The aim here is to find the biaxial strain in the (11-20) plane at which Zn2In2CdO6 (R3m) attains a band gap of 0.33 eV, to within 0.01 eV. The band gap is computed with PBEsol in Quantum ESPRESSO 7.5. No settings other than -1.6, -0.8, 0, +0.8 and +1.6 % were considered in the runs.

A first calculation at 0 % gives a value of 0.38 eV. This is too high, and a single run does not show which way to go, so a second run is made at -1.6 %. It gives 0.40 eV. Since the value moved in the wrong direction, we turn to +1.6 %, on the opposite side, which gives 0.27 eV. The target lies between the results at 0 % and +1.6 %, so the next run is at +0.8 %, between the two. It gives 0.33 eV. This meets the target of 0.33 eV within the tolerance, which concludes the search after four runs.

All runs mentioned in this section appear in the table below, listed chronologically.

| strain (%) | band gap (eV) |
|---|---|
| 0 | 0.38 |
| -1.6 | 0.40 |
| 1.6 | 0.27 |
| 0.8 | 0.33 |